Which biaxial strain in the (0001) plane gives CuSe (P6_3/mmc) a mean nearest-neighbour distance of 2.358 Å, within 0.004 Å? We address this with PBEsol calculations in VASP. Calculations are available only at 0, +1, +2 and +3 %.

The initial setting is +3 %. It yields 2.400 Å. The current result is too high. It is known that stretching a crystal usually moves its atoms apart. This points to +2 %, which yields 2.385 Å. We draw a straight line through the last two results. It reaches the target at about +0.2 %. At 0 %, the nearest option, we obtain 2.347 Å. A straight line through the last two runs reaches the target near +0.6 %. The nearest available setting is +1 %. It gives 2.366 Å. The target of 2.358 Å lies between the results for 0 % and +1 %. These are neighbouring settings. Neither result lies within the tolerance. The closest is +1 %, with 2.366 Å. Linear interpolation reaches the target at about +0.6 %.

The following table records each run in the sequence in which it was carried out.

```
strain (%)  mean nearest-neighbour distance (Å)
3                                         2.400
2                                         2.385
0                                         2.347
1                                         2.366
```